We search 10 crystals of four elements for a mean nearest-neighbour distance of 2.69 Å. The tolerance is 0.02 Å. Candidates are calculated one at a time with PET-OMat-S in UPET 0.3.1.

The candidates and their known mean atomic mass:

| candidate | structure | mean atomic mass (u) |
|---|---|---|
| ZnSnPb6Te8 | P2/m | 153.0 |
| AlGa2SbP2 | P3m1 | 58.4 |
| Y3Sc2BN6 | P2/m | 37.6 |
| HfNiRu2Si4 | Pm | 69.0 |
| ScInGeSe4 | I-4m2 | 78.3 |
| In4SbAsP2 | Pm | 89.7 |
| GdBi2IO4 | P4/mmm | 95.8 |
| TaIrRuGe | P4mm | 136.7 |
| AlIn7AsN7 | Pm | 62.7 |
| HfFe2PbO6 | R32 | 59.3 |

For crystals of four elements, mean atomic mass and mean nearest-neighbour distance tend to rise together. A higher mean atomic mass mostly means a larger mean nearest-neighbour distance. This trend steers the search. The first candidate is ScInGeSe4. Its mean nearest-neighbour distance comes out as 2.73 Å. We are above the target. We pick a crystal with a lower mean atomic mass. That is AlIn7AsN7, with 62.7 u, and it gives 2.14 Å. Linear estimate from the last two results: mean atomic mass about 77.2 u. Closest remaining candidate HfNiRu2Si4 (69.0 u) gives 2.37 Å. The search ends here without a match. From the results so far and the rule that guided the search, the wanted crystal should have a mean atomic mass between 69.0 u and 78.3 u. None of the untried candidates has a mean atomic mass in that range. The closest result was that of ScInGeSe4, at 2.73 Å.